I look for a mean nearest-neighbour distance of 3.3314 Å, within 0.0300 Å, among 12 crystals that contain aluminium. The calculations are done with PBE in VASP, one crystal at a time.

I already know the mean atomic mass of all candidates. Here it is:

```
candidate,structure,mean atomic mass (u)
GaAlP2,P-4m2,40
AlSb,Cmcm,74
TiNbAl2,R-3m,49
ScAlIn2N4,P-42m,45
LaAl2Ga2,P-3m1,66
AlSbO3,cubic perovskite,39
Eu2AlHg,Heusler,133
AlB2Sb3,P3m1,69
LaSc2AlO6,R32,35
ScAlGaBP4,P1,35
AlBSb2,P-4m2,70
ZnAl3Pd12,P4/mmm,89
```

For crystals that contain aluminium, I know from earlier results that the mean nearest-neighbour distance mostly rises with the mean atomic mass. Where I need a larger mean nearest-neighbour distance, I pick a candidate whose mean atomic mass is higher.

Starting with TiNbAl2, I get 2.8765 Å. The result is too low. The next candidate should have a higher mean atomic mass, so I take AlSb, with 74 u, and obtain 2.8112 Å. This goes against the rule of thumb: AlSb takes me further from the target. So the mean atomic mass is not the whole story, and I keep going. Since the value lies below the target, I choose a crystal with a higher mean atomic mass. This is ZnAl3Pd12 (89 u), which gives 2.7451 Å. With ZnAl3Pd12 the value went the wrong way, contrary to the rule of thumb. Clearly the mean atomic mass does not decide everything, and the search continues. Since the value lies below the target, I choose a crystal with a higher mean atomic mass. This is Eu2AlHg (133 u), which gives 3.3284 Å. This is near enough to 3.3314 Å, and I take this crystal as the one sought.